So we have 9 crystals of space group P-4m2 to pick from. Target transverse speed of sound: 3.977 km/s, tolerance 0.060 km/s. Calculations are PET-OMat-S in UPET 0.3.1, one crystal at a time. What we know going in is the mean atomic mass of every candidate:

| candidate | mean atomic mass (u) |
|---|---|
| B2SbP | 43.59 |
| ZrHfAlAsTe2 | 104.47 |
| SiSn3 | 96.05 |
| Li2FeCoAs2 | 46.42 |
| InBP2 | 46.89 |
| Ga2SbP | 73.05 |
| Al2SbP | 51.67 |
| Co2Ni3Ru3 | 74.64 |
| SnC3 | 38.69 |

Here is a useful trend. Among crystals of space group P-4m2, when the mean atomic mass is higher, the transverse speed of sound is mostly lower. Earlier results show this. We follow it. We start with ZrHfAlAsTe2. Its transverse speed of sound comes out at 2.587 km/s. Too low. So next we want a lower mean atomic mass. That's InBP2, at 46.89 u. It gives 3.312 km/s. The value is too low, so we move to a lower mean atomic mass. We take SnC3 (38.69 u) and get 3.993 km/s. So this is the crystal we were looking for.